A target density among crystals of two elements

The task is to find, among 12 crystals of two elements, a crystal whose density is 3.792 g/cm³ to within 0.400 g/cm³. Candidates are computed one by one with WC in Quantum ESPRESSO. The mean atomic mass is already known for every candidate and is listed below.

| candidate | mean atomic mass (u) |
|---|---|
| CoMo2 (fluorite) | 83.61 |
| NbAs (I4_1md) | 83.91 |
| SrTe (rock salt) | 107.61 |
| TaC (P6_3/mmc) | 96.48 |
| ScRu (CsCl type) | 73.01 |
| CoPt (R-3m) | 127.01 |
| Al3Ag (Cmmm) | 47.20 |
| FeMo (CsCl type) | 75.90 |
| SiO2 (P4_12_12) | 20.03 |
| ZnAu (CsCl type) | 131.18 |
| CoSi (NiAs type) | 43.51 |
| Ti3Pd (Pm-3n) | 62.51 |

The choice is guided by what earlier results show for crystals of two elements, namely that a higher mean atomic mass mostly comes with a higher density. The search begins with TaC, which gives 12.364 g/cm³. To bring the value down, we pick SiO2, whose mean atomic mass of 20.03 u is lower. This yields 2.222 g/cm³. A linear estimate based on the last two results suggests a mean atomic mass of about 31.86 u. We therefore calculate CoSi, whose mean atomic mass of 43.51 u is the nearest remaining, and find 5.977 g/cm³. The search ends without a match. On the results so far and the rule guiding the search, the crystal sought should have a mean atomic mass between 20.03 u and 43.51 u, yet none of the untried candidates falls in that range. The closest result was that of SiO2, at 2.222 g/cm³.